### Setting the Young's modulus of KH (rock salt) by pressure

For KH (rock salt), which pressure gives a Young's modulus of 40 GPa within 1 GPa? Calculations with LDA in VASP answer this. We can run at 0, 1.5, 3 and 6 GPa and at no other setting.

First run, at 0 GPa: 30 GPa. Run one was made at an extreme setting and came out too low. That leaves settings on one side only. 1.5 GPa is next, with a result of 35 GPa. A straight line through the last two runs reaches the target at about 3.0 GPa. The nearest available setting is 3 GPa. It gives 37 GPa. The last two points, joined by a straight line, hit the target near 5.2 GPa. Next run: 6 GPa. Result: 40 GPa. This is within the tolerance. The search ends after four runs.